Candidates among crystals that contain bismuth for a required band gap

The task is to find, among 10 crystals that contain bismuth, one whose band gap equals 1.057 eV within 0.100 eV. Each candidate is calculated in turn with VASP 6.6.1 at the MS2 level. Structural relaxation was carried out in advance with PBE.

The following table gives the mean atomic mass, already known, for every candidate.

| candidate | structure | mean atomic mass (u) |
|---|---|---|
| NbPb2BiO6 | P4/mmm | 81.23 |
| TaNbBiAs | Imm2 | 139.44 |
| Sc2TaBiN4 | P-6m2 | 66.98 |
| LaAl2BiO6 | I-42m | 49.78 |
| Ba2TaBiO6 | Amm2 | 76.06 |
| Ca2FeMoBi4 | P-4m2 | 133.48 |
| NaBiTe2 | P3m1 | 121.79 |
| Hf6CoBi2 | P-62m | 171.98 |
| Ba2Bi2O5 | P2_1/c | 85.85 |
| LaAl2BiO6 | R32 | 49.78 |

Among crystals that contain bismuth, those with a higher mean atomic mass have mostly been found to have a smaller band gap. The choice is guided accordingly. Starting with LaAl2BiO6 (I-42m), the result is 2.572 eV. Since the result is too high, a higher mean atomic mass is required. The candidate NaBiTe2 (121.79 u) gives 0.996 eV. This crystal is accordingly taken as the one that was looked for, and no further crystals are examined.